The target was a lattice parameter a of 5.8792 Å for TiTa2NbO8 (Immm), with a tolerance of 0.0020 Å, and the setting to find was the pressure. All runs used r2SCAN in VASP. Only the settings 0, 2, 4 and 6 GPa were available for runs, so I could not check anything in between.

The first run, at 2 GPa, gave 5.8970 Å. Since pressure usually shortens the lattice parameters and the current value was too high, the next run went to 4 GPa. That run gave 5.8806 Å. The result was within the tolerance, which ended the search after two runs.